# Finding the pressure that gives CsI (CsCl type) a target volume per atom

Runs with r2SCAN in GPAW are used to find the pressure at which the volume per atom of CsI (CsCl type) equals 43.93 Å³ within 0.60 Å³. Calculations are available only at the following settings: 0, 2, 4 and 8 GPa.

The first run, at 0 GPa, gives 49.10 Å³. So far the result is too high. It is known that pressure lowers the volume per atom. The search therefore continues with 4 GPa and obtains 40.30 Å³.

The linear estimate from the last two runs is about 2.3 GPa. We take 2 GPa, the nearest setting available, and obtain 43.51 Å³. This lies within the tolerance of the target, so the search ends after three runs.